Which of 14 point defects in crystals that contain indium has a substitution energy of 1.8 eV, within 0.1 eV, is determined by calculating the substitution energy of one candidate at a time with PBEsol in the unnamed code.

The table below lists the change in volume per atom of each candidate, taken from earlier calculations.

\begin{tabular}{lrrr}
\hline
candidate & crystal structure & defect & change in volume (\%) \\
\hline
AlGa3In2N6 & P3m1 & Zn-doped, cell of 48 atoms & -1.4 \\
GaIn4Sb5 & R3m & Cd-doped, cell of 30 atoms & -0.4 \\
AlGa4InAs2P4 & Cm & Se-doped, cell of 36 atoms & 1.2 \\
Sc3Ga2InN6 & Cm & Pb-doped, cell of 48 atoms & 1.3 \\
Ca4In2N & I4\_1/amd & C-doped, cell of 28 atoms & 2.0 \\
InPd3 & I4/mmm & Ni-doped, cell of 32 atoms & -0.7 \\
InP & wurtzite & Sb-doped, cell of 36 atoms & 1.8 \\
Ga4InAs5 & R3m & Hg-doped, cell of 40 atoms & 0.7 \\
AlIn3P4 & P-43m & Si-doped, cell of 32 atoms & -0.1 \\
Al2In5P7 & R3m & Si-doped, cell of 42 atoms & -0.2 \\
Sc2GaInN4 & P2\_1/m & Pb-doped, cell of 32 atoms & 3.7 \\
GaIn2Sb3 & Imm2 & As-doped, cell of 30 atoms & -1.4 \\
Al2In5Sb3As4 & R3m & Zn-doped, cell of 42 atoms & -0.5 \\
Al2InAsP2 & P3m1 & Si-doped, cell of 54 atoms & 0.0 \\
\hline
\end{tabular}

The selection relies on a trend seen in earlier results for point defects in crystals that contain indium: a larger change in volume per atom mostly accompanies a higher substitution energy. The first candidate is C-doped Ca4In2N, with a calculated substitution energy of 3.6 eV. This is above the target, so a crystal with a smaller change in volume per atom is taken next: Si-doped Al2In5P7, with a change in volume per atom of -0.2 %. It gives 1.7 eV. This lies within the tolerance, which identifies this crystal as the one sought.